# Adjusting the thickness of a hydrogen-capped film with (110) faces to reach a wanted electron affinity in SiGe (zinc blende)

Our target is an electron affinity of 2.88 eV for SiGe (zinc blende), with a tolerance of 0.04 eV. The quantity to vary is the thickness of a hydrogen-capped film with (110) faces. Calculations are done with PBEsol in VASP 6.6.1. The allowed settings are 3.9, 7.8, 11.7 and 15.7 Å, and no others.

We begin at 15.7 Å. The result is 3.63 eV. The first setting lies at the end of the range. Its value is too high. So the search continues on the one side that is left, with 7.8 Å. This gives 3.40 eV. The direction is correct. The step was too small, so we try 3.9 Å. This gives 2.87 eV. That is close enough to 2.88 eV. No further run is needed.